The question is which of 8 crystals of space group P-43m that contain phosphorus has a lattice parameter a of 5.60 Å, within 0.03 Å. I calculate the lattice parameter a with CHGNet 0.3.0 in the chgnet package, one candidate at a time.

For each candidate I already have the mean atomic mass:

| candidate | mean atomic mass (u) |
|---|---|
| Al3InP4 | 40 |
| AlB3P4 | 23 |
| GaIn3P4 | 67 |
| Ga4P3N | 48 |
| Ga4Bi3P | 117 |
| Ga4As3P | 67 |
| Ga4Sb3P | 84 |
| In4As3P | 89 |

Among crystals of space group P-43m that contain phosphorus, a higher mean atomic mass has mostly gone with a larger lattice parameter a in earlier results, so I chose the next candidate on that basis.

I began with Ga4As3P. Its lattice parameter a comes out as 5.68 Å. The value lies above the target, which points to a lower mean atomic mass. The next candidate is Al3InP4, with 40 u, and it yields 5.60 Å. That is within tolerance of the target, so this is the crystal the search was for.